## Adjusting biaxial strain in the (110) plane to reach a target density in K2TaCl6 (Fm-3m)

At which biaxial strain in the (110) plane does K2TaCl6 (Fm-3m) have a density of 3.248 g/cm³, to within 0.004 g/cm³? Calculations with r2SCAN in VASP are used to answer this. For now, the runs are limited to the settings -1, -0.5, 0, +0.5 and +1 %.

The first run, at 0 %, gives 3.260 g/cm³.

So far the result is too high. It is known that stretching a crystal usually lowers its density. Following this, the search moves to +0.5 % and obtains 3.238 g/cm³.

At this point the search stops with no setting inside the tolerance. For the neighbours 0 % and +0.5 % the results enclose 3.248 g/cm³, and the nearer one is +0.5 %, with 3.238 g/cm³. Drawing a straight line between the two results gives about +0.27 % for the target.